This memo sets out a search among 10 crystals that contain tin for a volume per atom of 25.52 Å³ within 0.70 Å³, calculating one candidate at a time with WC in GPAW.

The mean atomic mass of each candidate is already known and is listed below.

| candidate | structure | mean atomic mass (u) |
|---|---|---|
| SiGeSn2C4 | P-4m2 | 48.3 |
| Si3Ge6SnPb2 | P31m | 87.8 |
| PdSnBr6 | R-3 | 88.1 |
| KSnSb | P6_3mc | 93.2 |
| CsSnI3 | cubic perovskite | 126.5 |
| InCuSn | half-Heusler | 99.0 |
| ZnSnP2 | I-42d | 61.5 |
| SiSn6O8 | F-43m | 57.9 |
| Si3Sn | R3m | 50.7 |
| AuSn | rock salt | 157.8 |

Past results for crystals that contain tin suggest that a higher mean atomic mass mostly means a larger volume per atom, and this is used to guide the search.

Si3Sn was calculated first and gives 23.33 Å³. The value falls short of the target. We therefore moved to SiSn6O8, whose mean atomic mass is higher at 57.9 u, and obtained 18.10 Å³. The result for SiSn6O8 moved away from the target, contrary to the rule of thumb, so the mean atomic mass is not the only factor at work. Next comes Si3Ge6SnPb2, chosen for its higher mean atomic mass of 87.8 u because the last result was too low, and it yields 25.61 Å³. That identifies the crystal sought. The search is complete after three runs.